Tuning the pressure of YN (rock salt) by biaxial strain in the plane normal to [001]

Calculations with LDA in the unnamed code are used to find at which biaxial strain in the plane normal to [001] the pressure of YN (rock salt) equals 4.7 GPa, within 0.6 GPa. Calculations are available only at -3, -2.5, -2, -1.5, -1, -0.5, +0.5, +1, +1.5, +2, +2.5 and +3 %.

The first run, at -2.5 %, gives 8.3 GPa. So far the value is too high. It is known that stretching a crystal lowers the pressure in it, and this points to +1 % as the next setting. The calculation there gives -2.6 GPa. On a straight line through the last two runs, the target falls at roughly -1.34 %. The next run is therefore at -1.5 %, which gives 4.6 GPa. This meets the target of 4.7 GPa within the tolerance, which ends the search.